Goal: a strain normal to the plane of 0.81 % for ThGa2 (P6/mmm), within 0.20 %, by adjusting the biaxial strain in the (0001) plane. All runs use LDA in VASP 6.6.1. Only the following settings can be used for a run: -1.5, -0.75, +0.75 and +1.5 %.

My first run is at −1.5 % and gives 1.57 %.

So far the result has been too high. A crystal that is stretched in a plane usually gets thinner across it, which is why I chose +0.75 % for the next run. The result was −0.78 %.

A linear estimate from the last two runs puts the target near −0.77 %, so I run at −0.75 %, the closest setting available. It gives 0.78 %.

This result is close enough to the target of 0.81 %, and I end the search after three runs.